### A target volume per atom among crystals of space group P4/m

Out of 17 crystals of space group P4/m, one with a volume per atom of 9.9 Å³ is sought, within 0.6 Å³. Each candidate is calculated in turn with PET-OMat-S in UPET. The known mean atomic masses of the candidates are listed below.

<table>
<tr><th>candidate</th><th>mean atomic mass (u)</th></tr>
<tr><td>Li2NbVSe6</td><td>63</td></tr>
<tr><td>Al5PtRh4</td><td>74</td></tr>
<tr><td>Li2TaNbSe6</td><td>76</td></tr>
<tr><td>NbSbTe8</td><td>124</td></tr>
<tr><td>Ta2Al3</td><td>89</td></tr>
<tr><td>Ta2Ga3</td><td>114</td></tr>
<tr><td>HfTi5Si4</td><td>53</td></tr>
<tr><td>Al5NiRh4</td><td>61</td></tr>
<tr><td>HfNb5B4</td><td>69</td></tr>
<tr><td>Sc8AlInN10</td><td>32</td></tr>
<tr><td>Li2TaVO6</td><td>34</td></tr>
<tr><td>CaTiB4C4</td><td>18</td></tr>
<tr><td>Ga3Mo2</td><td>80</td></tr>
<tr><td>Li2TaPO6</td><td>32</td></tr>
<tr><td>MgHf11Si8</td><td>111</td></tr>
<tr><td>Al5Rh4Ru</td><td>65</td></tr>
<tr><td>Ta2In3</td><td>141</td></tr>
</table>

Previous results for crystals of space group P4/m suggest a link: a higher mean atomic mass mostly comes with a larger volume per atom. The choice of candidates follows this. For a start, Al5Rh4Ru is taken. Its volume per atom is 13.5 Å³. The result is above the target. A crystal with a lower mean atomic mass is next, HfTi5Si4 at 53 u, and it gives 15.8 Å³. This is against the rule of thumb: HfTi5Si4 lies further from the target. Other factors besides the mean atomic mass matter. The search continues. Since the value is too high, CaTiB4C4 is chosen next for its lower mean atomic mass, 18 u. It gives 9.4 Å³. That matches the target of 9.9 Å³, so this is the crystal sought. The search stops here.